Tuning the band gap of Mg2SiSnN4 (I-4) by biaxial strain in the (001) plane

Calculations with vdW-DF-C09 in SIESTA were used to locate the biaxial strain in the (001) plane at which the band gap of Mg2SiSnN4 (I-4) came to 2.223 eV, within 0.006 eV. The geometries were taken from an earlier relaxation with PBEsol. Only the settings 0, +1, +2 and +3 % were available for the calculations.

The starting point was +3 %, with a result of 2.137 eV.

With the first result too low at an end of the available range, all remaining candidates lay on a single side. +2 % was tried next and gave 2.176 eV.

Drawing a straight line through the last two points gave an estimate of about +0.8 %. The nearest available setting was +1 %, which gave 2.220 eV.

This met the target of 2.223 eV within the tolerance, completing the search after three runs.